To find the pressure that brings the lattice parameter a of GeSnTeS (P4/mmm) to 4.1351 Å (within 0.0050 Å), a series of MACE-MPA-0 calculations was run in MACE 0.3.16. Runs are available only at 0, 1, 2 and 3 GPa.

The first run, at 0 GPa, gives 4.1753 Å.

Current result: too high. It is known that pressure usually shortens the lattice parameters. That points to 1 GPa, which gives 4.1496 Å.

Drawing a straight line through the last two results puts the target near 1.6 GPa. At 2 GPa, the nearest setting available, the result is 4.1261 Å.

No available setting meets the target. Neighbours 1 GPa and 2 GPa bracket 4.1351 Å, yet both miss the tolerance. Closest: 2 GPa, at 4.1261 Å. Linear interpolation puts the target at about 1.6 GPa.